**Searching bromine-doped crystals for a target change in volume per atom**

Among 13 bromine-doped crystals, we look for a change in volume per atom of 2.59 %, within 0.10 %. One candidate at a time, PBEsol calculations in the unnamed plane-wave code give the change in volume per atom. The table below lists the distance to the site's neighbours of each candidate from earlier calculations.

```
candidate    crystal structure                      defect  mean distance to neighbours (Å)
WSi2                    P6_222  Br-doped, cell of 27 atoms                           2.7102
Cu2AgPS4                Pmn2_1  Br-doped, cell of 32 atoms                           2.6032
Pb4TeS3                   Amm2  Br-doped, cell of 32 atoms                           3.1552
CuInS2                   P-4m2  Br-doped, cell of 32 atoms                           2.7636
LiNbO3                     R3c  Br-doped, cell of 40 atoms                           2.5202
Ag2HgGeTe3S                 Cm  Br-doped, cell of 32 atoms                           2.7021
PdTe                 NiAs type  Br-doped, cell of 32 atoms                           2.8583
Ga2Ag2TeS3                  C2  Br-doped, cell of 32 atoms                           2.7596
Pb3SeS2                    P-1  Br-doped, cell of 36 atoms                           3.1777
Mg2Hg2TeSe3                R3m  Br-doped, cell of 32 atoms                           2.9132
Ga2HgSe4                   I-4  Br-doped, cell of 35 atoms                           2.7319
BaScCuSe3                 Cmcm  Br-doped, cell of 36 atoms                           2.7726
In2FeS4                 spinel  Br-doped, cell of 28 atoms                           2.4496
```

For bromine-doped crystals, earlier results link a larger distance to the site's neighbours to a smaller change in volume per atom in most cases, and we pick candidates accordingly. We start with Br-doped LiNbO3, which gives 5.45 %. Since the value is too high, we try Br-doped Mg2Hg2TeSe3, which has a larger distance to the site's neighbours (2.9132 Å). It gives 1.69 %. From the last two points, a straight line gave about 2.8191 Å for the distance to the site's neighbours at the target. Br-doped PdTe, with 2.8583 Å, was nearest among those left and gave −0.18 %. Br-doped PdTe moves the result away from the target, which shows the limits of the distance to the site's neighbours as a guide. We need a higher result, so we take Br-doped Ag2HgGeTe3S, with a smaller distance to the site's neighbours of 2.7021 Å. The calculation gives 2.83 %. Fitting a straight line to the last two results gives about 2.7146 Å for the distance to the site's neighbours. The closest candidate left is Br-doped WSi2 (2.7102 Å), which yields 2.56 %. That makes this crystal the one we want, and we stop here.